Finding the biaxial strain in the (001) plane at which TiBr4 (C2/c) reaches a wanted band gap

Using Quantum ESPRESSO with rSCAN, we search for the biaxial strain in the (001) plane at which the band gap of TiBr4 (C2/c) equals 1.95 eV, allowing 0.01 eV. The geometries used here come from earlier relaxations with r2SCAN+D3(BJ). Runs can be performed at -2.4, -1.2, 0, +1.2 and +2.4 %, but not at any intermediate setting.

The first calculation, at +2.4 %, yields 2.04 eV. The first run used an end setting of the range and gave a value that is too high, so only settings on one side remain. We therefore continue with +1.2 %, which gives 1.99 eV. Drawing a straight line through the latest two points puts the target near +0.2 %. At 0 %, the closest setting, the result is 1.94 eV. This lies within the tolerance, which completes the search.